A crystal with a chosen net spin moment per atom among films with (110) faces that contain boron

We search 11 films with (110) faces that contain boron for a net spin moment per atom of 0.19 μB, within 0.04 μB, calculating one candidate at a time with PBE in GPAW 26.7.0.

The candidates and their densities of states near the Fermi level, as found in earlier calculations, are these:

| candidate | crystal structure | film | DOS within 0.2 eV of the Fermi level (states/eV per atom) |
|---|---|---|---|
| AlCo2B(110) | – | 8 Å, B at the surface | 0.674 |
| TiFeB2(110) | Pmn2_1 | 8.0 Å | 0.696 |
| FeNi3B2(110) | Fmm2 | 3.6 Å | 0.834 |
| FeCoB(110) | Fmmm | 3.6 Å | 0.787 |
| Fe2CoNiB2(110) | Fmm2 | 7.2 Å | 0.782 |
| Fe3CoB2(110) | Fmm2 | 3.6 Å | 0.873 |
| Hf2V3B5(110) | – | 8 Å, Hf at the surface | 0.641 |
| MnFeB8(110) | P2/m | 7.5 Å | 0.322 |
| FeCoNi2B2(110) | Fmm2 | 7.3 Å | 0.850 |
| CoNi3B2(110) | Fmm2 | 7.3 Å | 0.905 |
| Co3NiB2(110) | Fmm2 | 7.2 Å | 1.077 |

Among films with (110) faces that contain boron, a higher density of states near the Fermi level has mostly gone with a larger net spin moment per atom in earlier results, and the search uses this.

The first candidate is MnFeB8(110), with a net spin moment per atom of 0.04 μB.

The result is below the target. We turn to Hf2V3B5(110), whose density of states near the Fermi level is higher at 0.641 states/eV per atom, and obtain 0.05 μB.

The last value is too low. A higher density of states near the Fermi level points to TiFeB2(110), at 0.696 states/eV per atom, which gives 0.18 μB.

This result lies within the tolerance, which identifies the crystal being searched for.